Finding the volume per atom that gives N (Pm-3m) a prescribed pressure

For N (Pm-3m), the pressure depends on the volume per atom. The aim is to find the setting that gives -1.4 GPa within a tolerance of 0.4 GPa, and PBEsol calculations in VASP are used for this. Only a limited set of settings is available for the calculations, namely 6.116, 6.119, 6.182 and 6.613 Å³.

First, the calculation is carried out at 6.116 Å³. The result is -0.3 GPa. The next setting is fixed by the observation that a smaller volume means a higher pressure. As the present value is too high, the run is made at 6.119 Å³. It gives -0.4 GPa. Since the last step did not go far enough, 6.182 Å³ is tried next, in the same direction. The result is -1.3 GPa. The result agrees with the target within the tolerance, so the search is stopped after three runs.